**C-axis phonon-limited resistivity at 300 K among crystals of space group R32**

Using PBEsol in the unnamed code, the c-axis phonon-limited resistivity at 300 K of 11 crystals of space group R32 is calculated one candidate at a time until one lies within 1 μΩ cm of 8 μΩ cm. The following table gives each candidate with its Drude plasma energy, taken from earlier calculations.

| candidate | Drude plasma energy (eV) |
|---|---|
| InPd5 | 4.70 |
| Al5Mo | 4.08 |
| VMo2N3 | 6.10 |
| TaAl5 | 3.84 |
| InAu5 | 7.50 |
| Al5W | 4.31 |
| RhRu5 | 7.21 |
| InAg5 | 7.40 |
| PtRu5 | 5.88 |
| IrRu5 | 7.98 |
| InCu5 | 7.89 |

The choice is guided by earlier results for crystals of space group R32, in which a higher Drude plasma energy mostly coincides with a lower c-axis phonon-limited resistivity at 300 K.

For the first candidate, InCu5, the c-axis phonon-limited resistivity at 300 K comes out as 4 μΩ cm. This is too low, so a crystal with a lower Drude plasma energy is next: VMo2N3, with a Drude plasma energy of 6.10 eV. It gives 10 μΩ cm. This lies above the target. With its higher Drude plasma energy of 7.21 eV, RhRu5 is calculated next and gives 7 μΩ cm. With a result inside the tolerance, this is the crystal sought, found after three runs.